Adjusting the strain along [110] under uniaxial stress to reach a target minimum direct gap in BeO (P4_2/mnm)

At which strain along [110] under uniaxial stress does the minimum direct gap of BeO (P4_2/mnm) come to 9.155 eV, within 0.009 eV? This is found out here by a series of calculations with HSE06, carried out in the unnamed code. Runs are restricted to a fixed set of settings, namely -2, -1, 0, +1 and +2 %.

The search is started at 0 %, where 9.232 eV is obtained. This value is too high. From a single run it cannot be told in which direction to go, so a second run is made at -2 %. It gives 9.263 eV. The last step went in the wrong direction, so the next run is made on the other side, at +1 %. It gives 9.158 eV. The target is therefore met within the tolerance, and the search ends here after three runs.